The search seeks, among 12 crystals of space group P3m1 that contain carbon, one with a formation energy of 0.38 eV/atom to within 0.06 eV/atom, calculating each candidate in turn with LDA in GPAW 26.7.0. Earlier calculations provide the volume per atom for every candidate, as shown below.

| candidate | volume per atom (Å³) |
|---|---|
| Ge2PbC | 18.561 |
| ZrHfCN | 11.780 |
| Si3GeC2 | 12.736 |
| Ti3Mo3C2N4 | 9.661 |
| Si2GeSnC2 | 15.036 |
| Zr3Mo3C2N4 | 10.880 |
| ZrSi3Ge2C2 | 14.908 |
| SiSnC2 | 12.773 |
| GeSn4C3 | 17.954 |
| Hf3Mo3C2N4 | 10.736 |
| HfSi7C8 | 10.787 |
| Mo3Si5C8 | 10.989 |

The choice is guided by earlier results for crystals of space group P3m1 that contain carbon, in which the formation energy is mostly higher where the volume per atom is larger.

Starting with Si3GeC2, the result is 0.06 eV/atom. Too low, so the search turns to a larger volume per atom, choosing ZrSi3Ge2C2 (14.908 Å³), which gives 0.07 eV/atom. Since the value is too low, Si2GeSnC2 follows, with its larger volume per atom of 15.036 Å³. The result is 0.40 eV/atom. It is thus the crystal sought, found after three runs.